This search looked for a crystal among 12 crystals that contain oxygen with a minimum direct gap of 1.554 eV, within 0.200 eV. The minimum direct gap was computed one candidate at a time, with PBEsol+D3(BJ) in GPAW 26.7.0. The crystal structures used here had been relaxed beforehand with r2SCAN. The mean atomic mass of each candidate was already known and is listed in the following table.

| candidate | structure | mean atomic mass (u) |
|---|---|---|
| SiGeO4 | P-6m2 | 27.5 |
| Li2SiO3 | Cmc2_1 | 15.0 |
| ZnPb2O3 | C2/m | 88.0 |
| MgZnGa4O8 | F-43m | 35.5 |
| Si3SnO8 | P-4m2 | 27.6 |
| MgZnIn4O8 | F-43m | 48.4 |
| ZnCu2O4 | I4_1/amd | 36.6 |
| Li4GeCO6 | C2 | 17.4 |
| Zn2CdO3 | Cm | 48.5 |
| MgZnO2 | R3m | 30.4 |
| ZnCu2O4 | I4_1/a | 36.6 |
| Ga2O3 | R-3c | 37.5 |

Earlier results showed a trend for crystals that contain oxygen: those with a higher mean atomic mass mostly had a smaller minimum direct gap. This guided which candidate was tried. First, Si3SnO8 was calculated, giving a minimum direct gap of 3.658 eV. The value was too high. The next candidate therefore had a higher mean atomic mass: MgZnIn4O8, with 48.4 u, which gave 1.562 eV. The result was within the tolerance, so this crystal was the one looked for.